Which of 14 crystals of space group P-3m1 has a band gap of 1.93 eV, within 0.20 eV? We calculate the band gap one candidate at a time with HSEsol in VASP 6.6.1. We took structures that had already been relaxed with PBEsol.

The candidates and their mean atomic mass, which is known in advance, are as follows.

```
candidate  mean atomic mass (u)
NbCrRu4N6                 52.77
ScGa3O6                   35.01
LaScO3                    46.37
Pb3SO2                   114.28
Zn3TeSe2                  80.28
Eu3SO2                    86.66
MnCrTe2                   90.53
Zr4NbCrN6                 49.49
Rb2PtC2                   78.01
LuGa2InO6                 52.52
SrCd2P2                   74.88
NaCrS2                    34.78
Ga2InBiO6                 55.92
BaCd2P2                   84.82
```

For crystals of space group P-3m1, earlier results suggest a simple guide: a higher mean atomic mass usually comes with a smaller band gap.

1. First up is LaScO3. Its band gap is 4.57 eV.
2. We need to come down, so we try a higher mean atomic mass: BaCd2P2 at 84.82 u, which gives 1.53 eV.
3. Drawing a straight line through the two latest results suggests a mean atomic mass of about 79.76 u. The closest remaining candidate is Zn3TeSe2 (80.28 u), which gives 0.00 eV.
4. With Zn3TeSe2, the result went the wrong way, so the mean atomic mass clearly is not the whole story. We keep searching. With the result below the target, the next choice is LuGa2InO6, which has a lower mean atomic mass of 52.52 u. Its result is 3.51 eV.
5. The last two results, joined by a straight line, call for a mean atomic mass of about 65.02 u. We take Ga2InBiO6, the nearest remaining match at 55.92 u, and get 1.97 eV.

The search stops at Ga2InBiO6, which gives 1.97 eV and so meets the target. It took five runs.